### Dependence of the minimum direct gap of ZrHfTi2O8 (I-4) on the biaxial strain in the (001) plane

This section determines the biaxial strain in the (001) plane that brings the minimum direct gap of ZrHfTi2O8 (I-4) to 3.15 eV, to within 0.01 eV, using PBE as implemented in VASP 6.6.1. Calculations are available only at the settings 0, +0.5, +1 and +1.5 %.

The search begins at +0.5 %, where the result is 3.24 eV. A second point is needed, as the value is too high but one run cannot show which way to go. At 0 %, the result is 3.28 eV.

From the last two runs, a linear estimate puts the target at roughly +1.63 %. At +1.5 %, the nearest setting available, the result is 3.15 eV. That result is within the tolerance, and the search is complete after three runs.